Among 13 crystals that contain strontium, we looked for one with an elastic constant C13 of 46 GPa, allowing 4 GPa, and evaluated the candidates one by one with MACE-MPA-0 in MACE. Earlier calculations give the formation energy of each candidate, listed below.

| candidate | formation energy (eV/atom) |
|---|---|
| Sr2ZrSnO6 (P4/m) | -2.8768 |
| SrMnIn2 (I4/mmm) | -0.0054 |
| SrFePdGe2 (I-4m2) | -0.4792 |
| SrAl2InAs (P3m1) | -0.2928 |
| BaSrBiSb5 (P4/mmm) | -0.4214 |
| SrTiO2 (R3m) | -2.4373 |
| SrNbAl2O6 (P4/mmm) | -2.6551 |
| BaSrPt10 (P6/mmm) | -0.5131 |
| SrAlInO4 (R3m) | -2.3967 |
| SrMnSn2 (I4/mmm) | -0.1869 |
| SrPd2AsP (I4mm) | -0.7949 |
| SrGe2PbO6 (P4/mmm) | -1.8946 |
| SrZnO2 (P4/mmm) | -1.8999 |

For crystals that contain strontium, earlier results show a lower elastic constant C13 mostly where the formation energy is higher, so this trend guides the search.

A first calculation for SrFePdGe2 yields an elastic constant C13 of 58 GPa.

The result exceeds the target, so the next choice was SrMnSn2, with its higher formation energy of -0.1869 eV/atom. It gives 28 GPa.

A straight line through the last two results puts the target at a formation energy of about -0.3623 eV/atom. Of the remaining candidates, BaSrBiSb5 (-0.4214 eV/atom) comes nearest, and it gives 38 GPa.

Taken together, the results so far and the rule guiding the search place the wanted crystal at a formation energy between -0.4792 eV/atom and -0.4214 eV/atom, but none of the remaining untried candidates falls in that range. The closest result was that of BaSrBiSb5, at 38 GPa, so the search ends here after three runs without a match.